Task: find the share of N replaced by As at which AlN (wurtzite) has a refractive index at 193 nm of 2.055, give or take 0.060. Each run uses r2SCAN in VASP. Bear in mind that the runs are limited to 0, 16.7, 50, 83.3 and 100 %.

The first run is at 83.3 %. It gives 1.781. That is too low. A second point is needed to see the trend. At 50 % the value is 2.062. This meets the target of 2.055. We stop here.